**Dependence of the mean nearest-neighbour distance of Mn2WSn (Heusler) on biaxial strain in the (001) plane**

For Mn2WSn (Heusler), the biaxial strain in the (001) plane is sought at which the mean nearest-neighbour distance equals 2.662 Å, with a tolerance of 0.002 Å. The values are obtained from calculations with PBE in CP2K 2026.2. Only the settings 0, +1.2, +2.4 and +3.6 % are accessible to calculation.

An initial calculation at 0 % yields 2.650 Å. The result so far is too low. The relation that stretching a crystal usually moves its atoms apart determines the side on which the search continues, and the calculation at +2.4 % yields 2.677 Å.

According to a linear estimate from the last two runs, the target lies at about +1.1 %. The calculation is carried out at +1.2 %, the nearest available setting, and produces 2.663 Å. With this result the target of 2.662 Å is met within the tolerance, and the search is complete.